# A search of crystals of space group P-3m1 for a specified Debye temperature

From 11 crystals of space group P-3m1, a crystal is to be identified whose Debye temperature is 234.2 K, within 8.0 K. The Debye temperature is obtained one candidate at a time from PET-MAD-S 1.6 calculations in UPET.

The candidates are listed below together with their known mean atomic mass.

| candidate | mean atomic mass (u) |
|---|---|
| BaCd2As2 | 102.40 |
| InAg2Au | 131.88 |
| Lu2ScCd9 | 117.22 |
| Re2MoO9 | 51.03 |
| BaCd2Sb2 | 121.13 |
| SrAl2Ga2 | 56.21 |
| Ru3WN4 | 67.88 |
| Li2Ag3Au3 | 116.05 |
| MgCd2Ag3 | 95.46 |
| BaCd2P2 | 84.82 |
| Cd2PbSe3 | 111.49 |

Among crystals of space group P-3m1, the Debye temperature has in earlier results mostly fallen as the mean atomic mass rises, and the search is guided accordingly.

The first crystal calculated is BaCd2Sb2, with a result of 185.2 K. The result lies below the target. The next choice is therefore Cd2PbSe3, whose mean atomic mass of 111.49 u is lower. Its result is 216.4 K. The last two results suggest, by a linear estimate, a mean atomic mass of about 105.99 u. BaCd2As2 is closest among those left, at 102.40 u. It yields 231.5 K. BaCd2As2 meets the target with 231.5 K, after three runs in total.